## Looking through crystals of space group P1 for a set value of band gap

Using HSE06@PBE in GPAW 26.7.0, we go through 13 crystals of space group P1 one at a time, looking for a band gap of 4.772 eV within 0.200 eV. For the structures, we relied on a prior relaxation with PBEsol. Each candidate's mean atomic mass is known in advance, and the table lists it.

| candidate | mean atomic mass (u) |
|---|---|
| ZrHfSiO6 | 43.75 |
| KNaGa2O4 | 33.19 |
| Zn2Cd4Te5S | 104.20 |
| Cs2BiSbO4 | 82.57 |
| ZnBe2Cd3Te6 | 98.85 |
| SiO2 | 20.03 |
| ZnBe2Cd3O6 | 43.05 |
| ZnBe2Cd3S6 | 51.08 |
| AlIn7O12 | 51.14 |
| GaInP2N4O2 | 33.45 |
| ZnBe2Cd3Se6 | 74.54 |
| Ga2CdSe4 | 81.11 |
| TaNb3N4O4 | 48.31 |

Earlier results for crystals of space group P1 show that those with a higher mean atomic mass mostly have a smaller band gap. We use this to guide the choice. The first candidate, ZnBe2Cd3Se6, comes out at 2.266 eV. Since the result is below the target, we pick ZnBe2Cd3O6, with a lower mean atomic mass of 43.05 u. Result: 2.211 eV. For ZnBe2Cd3O6, the value went the wrong way despite the rule of thumb. Clearly the mean atomic mass does not decide everything, and the search continues. Since the result is below the target, we pick SiO2, with a lower mean atomic mass of 20.03 u. Result: 7.543 eV. Going by a straight line through the last two points, a mean atomic mass of about 31.99 u should hit the target. The nearest candidate left is KNaGa2O4 (33.19 u), giving 4.677 eV. Close enough to 4.772 eV. This crystal is the one we were after.